A screen of crystals of the Cu3Au type for a chosen minimum optical phonon frequency

This search asks which of 11 crystals of the Cu3Au type reaches a minimum optical phonon frequency of 186 cm⁻¹, within 4 cm⁻¹. The minimum optical phonon frequency is computed for a single candidate at each step, with PBE in GPAW.

For each candidate, the mean nearest-neighbour distance is known from earlier calculations and appears below.

```
candidate	mean nearest-neighbour distance (Å)
MnPt3	2.78
MnCu3	2.62
TiAg3	2.94
CrRh3	2.69
FeAg3	2.87
ScGa3	2.92
Ag3Au	2.93
LiGa3	2.89
NbCo3	2.57
FeCo3	2.51
ScAl3	2.90
```

We let earlier results for crystals of the Cu3Au type guide the choice. In those, the ones with a larger mean nearest-neighbour distance mostly have a lower minimum optical phonon frequency. Our first calculation is for CrRh3, and it gives a minimum optical phonon frequency of 159 cm⁻¹. That is too low, so the next candidate should have a smaller mean nearest-neighbour distance: MnCu3, with 2.62 Å. It gives 150 cm⁻¹. Against expectation, MnCu3 ends up further from the target. The mean nearest-neighbour distance is only part of the picture, and the search continues. With the result below the target, the next choice is FeCo3, which has a smaller mean nearest-neighbour distance of 2.51 Å. Its result is 196 cm⁻¹. Drawing a straight line through the two latest results suggests a mean nearest-neighbour distance of about 2.53 Å. The closest remaining candidate is NbCo3 (2.57 Å), which gives 185 cm⁻¹. That lies close enough to 186 cm⁻¹, so this is the crystal the search was meant to find.